Films that contain mercury: search by surface energy

Among 16 films that contain mercury, we look for a surface energy of 0.264 J/m², within 0.010 J/m². One candidate at a time, MACE-MPA-0+D3(BJ) calculations in MACE give the surface energy. The table below lists the mean nearest-neighbour distance of each candidate from earlier calculations.

```
candidate          crystal structure    film  mean nearest-neighbour distance (Å)
CdHgSeS(11-20)                   R3m   8.5 Å                                 2.54
MgHgO2(11-20)                   P3m1  10.1 Å                                 2.01
Hg5SeS4(100)                   I-4m2   8.4 Å                                 2.53
BaHgO2(11-20)                   R-3m   8.4 Å                                 2.14
ZnHgS2(11-20)                    R3m   5.9 Å                                 2.36
ZnHg2SeS2(11-20)                P3m1   6.2 Å                                 2.45
HgTe(100)                zinc blende  11.5 Å                                 2.80
HgS(110)                 zinc blende  16.6 Å                                 2.52
MgHgTeSe(11-20)                  R3m  11.2 Å                                 2.65
Cd3Hg2SeS4(11-20)                R3m   4.2 Å                                 2.50
ZnHg4Te5(100)                  I-4m2   7.0 Å                                 2.75
ZnHgSeS(11-20)                  P3m1   6.2 Å                                 2.39
HgCdSe2(11-20)                  P3m1   8.8 Å                                 2.63
K2HgO2(100)                   I4/mmm   5.8 Å                                 2.20
CdHgTeSe(11-20)                  R3m   4.6 Å                                 2.67
Cd4HgTe5(100)                   Imm2   9.4 Å                                 2.80
```

For films that contain mercury, earlier results link a larger mean nearest-neighbour distance to a lower surface energy in most cases, and we pick candidates accordingly.

The first candidate is ZnHg2SeS2(11-20), and its surface energy comes out as 0.362 J/m². We need a lower result, so we take MgHgTeSe(11-20), with a larger mean nearest-neighbour distance of 2.65 Å. The calculation gives 0.343 J/m². Too high, so we pick HgTe(100), with a larger mean nearest-neighbour distance of 2.80 Å, and get 0.265 J/m². HgTe(100) meets the target with 0.265 J/m², after three runs.